### Strain along [0001] under uniaxial stress and the density of Al3Ni2 (P-3m1)

The question addressed here is at which strain along [0001] under uniaxial stress the density of Al3Ni2 (P-3m1) comes to 4.868 g/cm³ within 0.006 g/cm³. Calculations with PBEsol in VASP 6.6.1 provide the answer. Runs can be carried out at 0, +1, +2 and +3 %, and at no other setting.

The opening run is made at +2 % and gives 4.820 g/cm³. The value obtained so far is too low. Since stretching a crystal usually lowers its density, the next run uses 0 %, which gives 4.882 g/cm³. The runs at 0 % and +2 % enclose the target. An intermediate setting, +1 %, gives 4.850 g/cm³. The search concludes without success. The target of 4.868 g/cm³ lies between the values for the adjacent settings 0 % and +1 %, and both miss it by more than the tolerance. The closer value, 4.882 g/cm³, belongs to 0 %. A linear estimate puts the required setting at about +0.4 %.